### Finding a wanted Young's modulus among crystals of space group P-3m1

Calculations with PET-OMAD-S in UPET are run on 10 crystals of space group P-3m1, one after the other, until one has a Young's modulus of 107 GPa within 10 GPa.

Earlier calculations provide the mean nearest-neighbour distance for all candidates. They are listed here.

| candidate | mean nearest-neighbour distance (Å) |
|---|---|
| NaAgCl2 | 2.756 |
| Sc3Rh2Ru | 2.741 |
| Sc3Au2Pt | 2.835 |
| CaMg2Bi2 | 2.985 |
| HfTiTaN3 | 2.168 |
| LuMg3Sc2 | 3.099 |
| ZrNb2MoN4 | 2.207 |
| Cd3TeSe2 | 2.852 |
| Nb4W5 | 2.730 |
| CdPb2Te3 | 3.113 |

For crystals of space group P-3m1, a larger mean nearest-neighbour distance mostly goes with a lower Young's modulus. The choice of candidate follows this. LuMg3Sc2 is calculated first. The Young's modulus is 59 GPa. To bring the value up, a crystal with a smaller mean nearest-neighbour distance is chosen. This is CaMg2Bi2 (2.985 Å), which gives 58 GPa. For CaMg2Bi2, the value moved the wrong way. The mean nearest-neighbour distance is therefore not the only factor. The search goes on. To bring the value up, a crystal with a smaller mean nearest-neighbour distance is chosen. This is Cd3TeSe2 (2.852 Å), which gives 65 GPa. This is too low. A crystal with a smaller mean nearest-neighbour distance is next: Sc3Rh2Ru, with 2.741 Å. It gives 168 GPa. Drawing a straight line through the last two results gives a mean nearest-neighbour distance near 2.807 Å. Next is Sc3Au2Pt, with 2.835 Å. It gives 113 GPa. This is the crystal sought. The search ends after five runs.